**Bulk modulus across crystals that contain nitrogen: looking for a match to the target**

We looked for a crystal among 13 crystals that contain nitrogen whose bulk modulus is 101.82 GPa, within 8.00 GPa, calculating one candidate at a time using PET-MAD-S 1.6 in UPET 0.3.1. Below, each candidate is listed with its volume per atom as found in earlier calculations.

```
candidate          volume per atom (Å³)
In2SbN (P-4m2)                     23.8
Zr2Ti3N5 (C2/m)                    10.7
Ta8CN7 (Pm)                        13.1
GaInN2 (R-3m)                      11.0
AlGa5As3P2N (Cm)                   19.6
In8SbAs4PN2 (P1)                   25.1
Al5InN6 (P4/mmm)                    9.2
TaW2MoN4 (P3m1)                    10.2
Al3AsPN (Imm2)                     17.2
Pb2BrN (R-3m)                      24.0
Hf2Mo2CN3 (P-6m2)                  11.1
Ga3BiN4 (Pm)                       13.3
YAlN2 (P-4m2)                      14.0
```

Earlier data on crystals that contain nitrogen point the way here. Those with a larger volume per atom mostly show a lower bulk modulus.

First in line is Ga3BiN4. Its bulk modulus is 144.60 GPa. Too high, so we looked for a larger volume per atom. The choice is Al3AsPN, whose volume per atom is 17.2 Å³, and the result is 101.20 GPa. Al3AsPN meets the target with 101.20 GPa, after two runs.